A wanted in-plane stress for GaInAs2 (P-4m2): finding the right biaxial strain in the (001) plane

In this example, the biaxial strain in the (001) plane is sought at which the in-plane stress of GaInAs2 (P-4m2) reaches -1.3 GPa, within 0.1 GPa. The question is answered by calculations with PBE in VASP 6.6.1. Runs are restricted to a fixed set of settings, namely -1.5, -0.75, +0.75 and +1.5 %.

The search is started at -0.75 %, where -0.6 GPa is obtained.

A value that is too high has been obtained. As more stretching needs more tensile stress, the next run is made at -1.5 %. This run yields -1.3 GPa. The difference from the target, -1.3 GPa, is now within the tolerance, so the search can be ended.